## Matching a target electron affinity among films that contain magnesium

The search looked for an electron affinity of 3.2 eV, within 0.1 eV, among 10 films that contain magnesium. Each candidate was calculated in turn in VASP 6.6.1 at the r2SCAN level. All crystals were taken in structures that had already been relaxed with PBE.

Values of band gap from earlier calculations were available for all candidates and are given below.

| candidate | crystal structure | film | band gap (eV) |
|---|---|---|---|
| MgBe2Pb2S5(100) | C2/m | 19.3 Å | 0.720 |
| MgTiO3(001) | C2/m | 17.8 Å | 2.527 |
| Mg2TeS(010) | Cm | 10.8 Å | 2.859 |
| SrMg2N2(11-20) | P-3m1 | 7.3 Å | 1.026 |
| MgTi2O5(001) | Cmcm | 15.2 Å | 2.555 |
| CsMgCl3(11-20) | – | 7 Å, Cl at the surface | 5.627 |
| MgTe(11-20) | wurtzite | 4.6 Å | 3.499 |
| BaMgC2O6(11-20) | R-3m | 10.2 Å | 4.419 |
| MgCdO2(110) | P4/mmm | 11.5 Å | 0.893 |
| MgH2(001) | rutile | 12.0 Å | 3.991 |

The search was guided by a trend seen earlier for films that contain magnesium: where the band gap was larger, the electron affinity was mostly smaller.

1. For the first candidate, BaMgC2O6(11-20), the result was 2.4 eV.
2. Since the value fell short of the target, the next candidate was MgTe(11-20), with a smaller band gap of 3.499 eV. Its result was 2.8 eV.
3. Taking a linear estimate through the two latest results, the target corresponded to a band gap of about 2.579 eV. MgTi2O5(001) came nearest with 2.555 eV and gave 3.9 eV.
4. A straight line through the last two results put the target at a band gap of about 3.156 eV. Of the remaining candidates, Mg2TeS(010) came nearest, at 2.859 eV, and it gave 3.0 eV.

The search stopped at this point. Its guiding rule, applied to the results obtained so far, pointed to a band gap between 2.555 eV and 2.859 eV. No untried candidate had a band gap in that interval. The nearest value found was 3.0 eV, for Mg2TeS(010).